Which of 16 films with (010) faces that contain nitrogen had an ionisation energy of 4.2 eV, within 0.1 eV? To find out, we calculated the ionisation energy of one candidate at a time, using PBEsol in VASP.

Before starting, we collected the mean nearest-neighbour distance of every candidate from earlier calculations, as shown in the following table.

| candidate | crystal structure | film | mean nearest-neighbour distance (Å) |
|---|---|---|---|
| Al2GaN3(010) | Imm2 | 4.7 Å | 1.8337 |
| ScGa2InN4(010) | – | 12 Å, Sc at the surface | 1.9836 |
| Mg2Be4P3N(010) | Cm | 3.5 Å | 1.9625 |
| ScAl3N4(010) | Cm | 8.0 Å | 1.8697 |
| Al3InN4(010) | Cm | 6.4 Å | 1.8624 |
| AlIn2N3(010) | Imm2 | 10.2 Å | 1.9662 |
| YScInN3(010) | Imm2 | 9.4 Å | 2.2579 |
| AlBN2(010) | Cm | 4.0 Å | 1.5236 |
| Al2In2AsN3(010) | Cm | 8.8 Å | 2.0008 |
| Ge2N2O(010) | Cmc2_1 | 11.6 Å | 1.7755 |
| YSc2AlInN5(010) | Imm2 | 4.6 Å | 2.1551 |
| Sc2InN3(010) | Immm | 4.5 Å | 2.1860 |
| CaCd2C3N6(010) | C2/m | 10.7 Å | 1.4997 |
| Ge2SnN4(010) | P2_1/m | 6.4 Å | 1.8223 |
| Y2ScAlN4(010) | C2/m | 4.9 Å | 2.0805 |
| NbNO(010) | P2_1/c | 5.0 Å | 1.9044 |

Our choice was guided by earlier results for films with (010) faces that contain nitrogen. In those, a larger mean nearest-neighbour distance had mostly come with a lower ionisation energy.

1. The search started with Ge2SnN4(010). The calculation gave 6.0 eV.
2. Too high. We moved to a crystal with a larger mean nearest-neighbour distance and chose Sc2InN3(010), at 2.1860 Å. Its result was 4.2 eV.

This crystal met the target of 4.2 eV within the tolerance, so we stopped.